# Finding the thickness of a film with (001) faces that gives Cu2S (P4_32_12) a target mean nearest-neighbour distance

This search asks at which thickness of a film with (001) faces the mean nearest-neighbour distance of Cu2S (P4_32_12) reaches 2.1742 Å, within 0.0030 Å. r2SCAN calculations in VASP 6.6.1 answer it. For this question, the data set offers runs at 5.2, 7.8, 10.4 and 13 Å and nowhere else.

The search begins at 7.8 Å, which gives 2.2137 Å.

Too high, but one run leaves the direction unknown. We therefore run at 13 Å, which yields 2.2371 Å.

The last step goes the wrong way, so the next run moves to the other side, at 5.2 Å. It gives 2.1742 Å.

With this result inside the tolerance, the search is complete.